Among 13 point defects in crystals that contain germanium, one with a substitution energy of 2.36 eV, within 0.20 eV, was sought. Each candidate was calculated in turn with PBE in VASP 6.6.1. Before the search, the change in volume per atom of each candidate was already known from earlier calculations:

```
candidate	crystal structure	defect	change in volume (%)
Mg4SiGe	P4/mmm	Cu-doped, cell of 24 atoms	-1.827
Si7Ge	Cm	P-doped, cell of 32 atoms	-0.968
SiGe2Sn3N8	Imm2	Bi-doped, cell of 28 atoms	4.596
Ta5Ge3	I4/mcm	Ga-doped, cell of 32 atoms	0.024
BaAlGe	P-6m2	Zn-doped, +2.25% biaxial strain in the (0001) plane, cell of 24 atoms	-0.419
SiGe2C3	Cm	In-doped, cell of 36 atoms	1.595
CaPd2Ge2	I4/mmm	Si-doped, −1.5% biaxial strain in the (001) plane, cell of 25 atoms	-0.641
Si2GeN4	P2_1/m	Se-doped, cell of 28 atoms	2.137
Ge	diamond	P-doped, cell of 32 atoms	0.237
FeCo2Ge	Heusler	Au-doped, cell of 32 atoms	2.517
MoSiGe	I4mm	Pb-doped, cell of 27 atoms	2.826
Mg2SiGeO6	R3	Bi-doped, cell of 40 atoms	3.636
Pt4Si3Ge	Pm	Sb-doped, cell of 32 atoms	2.542
```

For point defects in crystals that contain germanium, earlier results indicated that the substitution energy is mostly higher where the change in volume per atom is larger. This was used to pick candidates. Ga-doped Ta5Ge3 was taken as the first candidate. Its substitution energy was -0.03 eV. To raise the value, a larger change in volume per atom was needed. Pb-doped MoSiGe, with a change in volume per atom of 2.826 %, came next and gave 2.50 eV. This was the crystal that had been looked for, and the search ended after two runs.